# Matching a wanted minimum direct gap within crystals that contain germanium

Target: a minimum direct gap of 0.527 eV within 0.100 eV, among 9 crystals that contain germanium. Each candidate is calculated in turn with SCAN in VASP. For each candidate, the mean nearest-neighbour distance from earlier calculations is as follows.

| candidate | structure | mean nearest-neighbour distance (Å) |
|---|---|---|
| Ti4NiPt3Ge4 | R3m | 2.49 |
| Si4GeC5 | P3m1 | 1.89 |
| Zr4NiPt3Ge4 | R3m | 2.59 |
| SiGe | zinc blende | 2.40 |
| Mg4SiGeO8 | F-43m | 1.81 |
| Hf4NiPt3Ge4 | R3m | 2.57 |
| SiGe | R-3m | 2.39 |
| Ge3SnTe4 | Cm | 2.87 |
| GeSe | R3m | 2.66 |

Among crystals that contain germanium, those with a larger mean nearest-neighbour distance have mostly had a smaller minimum direct gap in earlier results, and the choice of candidates follows this. For SiGe (R-3m), the first candidate, the minimum direct gap is 0.720 eV. Too high, hence a larger mean nearest-neighbour distance. Ti4NiPt3Ge4, at 2.49 Å, gives 1.357 eV. Contrary to the rule of thumb, the value for Ti4NiPt3Ge4 departs from the target. Other factors than mean nearest-neighbour distance matter, and the search goes on. Since the value is too high, the search moves to a larger mean nearest-neighbour distance: GeSe (2.66 Å), giving 0.504 eV. This crystal meets the target 0.527 eV within the tolerance and ends the search after three runs.